Which of 10 crystals that contain tin has an effective electron mass of 1.302 mₑ, within 0.030 mₑ? We calculate the effective electron mass of one candidate at a time with r2SCAN+rVV10 in VASP.

From earlier calculations, the band gap of each candidate is known. The values are as follows.

| candidate | structure | band gap (eV) |
|---|---|---|
| PtSnS4 | C2/m | 1.0 |
| WSnO5 | I4mm | 2.6 |
| CdSnS2 | R3m | 0.7 |
| GeSnTeSe | Pmc2_1 | 0.6 |
| GeSn2Se3S3 | Cm | 0.8 |
| Ge3Sn5O8 | Imm2 | 0.4 |
| HfSnO3 | R-3 | 2.4 |
| Ge4Sn4SeS7 | P1 | 1.2 |
| GeSnS2 | P4mm | 0.3 |
| SnPBr | P3m1 | 0.9 |

For crystals that contain tin, earlier results link the two properties: where the band gap is larger, the effective electron mass is mostly larger too. That pattern steers the search.

We begin with HfSnO3, which gives 0.985 mₑ.

The result falls short. The next candidate, WSnO5, has a larger band gap of 2.6 eV and yields 1.317 mₑ.

That matches the target of 1.302 mₑ, and the search ends after two runs.